Which of 12 crystals of space group R3m that contain tin has an elastic constant C11 of 112.8 GPa, within 2.0 GPa? Elastic constant C11 is calculated one candidate at a time with MACE-MPA-0 in MACE. The mean nearest-neighbour distance of each candidate is known from earlier calculations.

| candidate | mean nearest-neighbour distance (Å) |
|---|---|
| Si5Ge3Sn2 | 2.45 |
| Zr2AuIrSn2 | 2.73 |
| Li2CdSi2Sn | 2.63 |
| Sn4Te3S5 | 2.70 |
| Ge2Sn5Pb3 | 2.80 |
| LiAu2Sn2Pb | 2.80 |
| GeSnTeS | 2.80 |
| CdSnPb2Se4 | 3.00 |
| Ge2Sn5C3 | 2.22 |
| Co2Cu3AgSn2 | 2.60 |
| CdSnTeS | 2.89 |
| Sn4SeS7 | 2.61 |

For crystals of space group R3m that contain tin, earlier results link a larger mean nearest-neighbour distance mostly to a lower elastic constant C11, which guides the next choice.

Start with Sn4SeS7. Its elastic constant C11 is 75.2 GPa. The value lies below the target, and a candidate with a smaller mean nearest-neighbour distance is taken: Si5Ge3Sn2 (2.45 Å), which gives 113.5 GPa. This crystal meets the target of 112.8 GPa within tolerance. Search ends.